Target: a minimum direct gap of 3.218 eV for TiGeO4 (P2_1/c), within 0.010 eV. Setting varied: strain along [100] under uniaxial stress. Each run is calculated with HSEsol in VASP. Before these calculations, all structures had been relaxed with PBEsol. Only the settings -4.5, -3, -1.5 and 0 % are supported for runs.

The first run, at 0 %, gives 3.095 eV. Only settings on one side of the first run remain, since that run sat at the end of the range and fell below the target. Running -3 % gives 3.217 eV. With this result inside the tolerance, the workflow finishes after two runs.